Calculations with MACE-MPA-0 in MACE tell us at which biaxial strain in the (0001) plane the density of MgSiO3 (R-3) equals 3.603 g/cm³ within 0.010 g/cm³. Only the settings -1.5, 0, +1.5 and +3 % are available for a run, and the search stays within them.

The first run, at 0 %, gives 3.686 g/cm³. So far the value is too high. We know that stretching a crystal usually lowers its density. This points to +3 % as the next setting, and it yields 3.516 g/cm³. The last two runs, joined by a straight line, point to about +1.5 %. At +1.5 %, the nearest available setting, we find 3.601 g/cm³. This lies within the tolerance, so the search stops after three runs.